This search goes through 10 crystals that contain hydrogen looking for a minimum direct gap of 3.333 eV (tolerance 0.070 eV). Each candidate is calculated on its own, using LDA in Quantum ESPRESSO 7.5. The crystal structures were relaxed beforehand with r2SCAN.

The mean atomic mass of each candidate is already known:

| candidate | structure | mean atomic mass (u) |
|---|---|---|
| InGe3H3O6 | R3m | 33.21 |
| Ca2H3NO6 | P-62m | 16.10 |
| GaHO2 | P2_13 | 25.68 |
| ScGe3H3O6 | R3m | 27.84 |
| CaH2CClO3 | C2/m | 17.19 |
| Sr2H3NO6 | P-62m | 24.02 |
| LiHC2O2 | P-1 | 10.66 |
| ZnH2SO5 | P-1 | 19.94 |
| Na2PtH6 | Fm-3m | 27.46 |
| Ba2H3NO6 | P-62m | 32.31 |

Earlier work on crystals that contain hydrogen suggests a rule of thumb: where the mean atomic mass is higher, the minimum direct gap is mostly smaller. We follow it here.

Starting with ZnH2SO5: 4.414 eV. Since the value exceeds the target, the next candidate is Ba2H3NO6, whose mean atomic mass is higher at 32.31 u. Its result is 2.691 eV. Drawing a straight line through the two latest points suggests a mean atomic mass near 27.70 u. So next is ScGe3H3O6 (27.84 u): 2.234 eV. Not what the rule of thumb predicted: ScGe3H3O6 is further off. Mean atomic mass isn't everything here. On to the next. Since the value is too low, Sr2H3NO6 is tried next for its lower mean atomic mass of 24.02 u. It gives 3.281 eV. This one fits 3.333 eV within the tolerance, so the search ends here after four runs.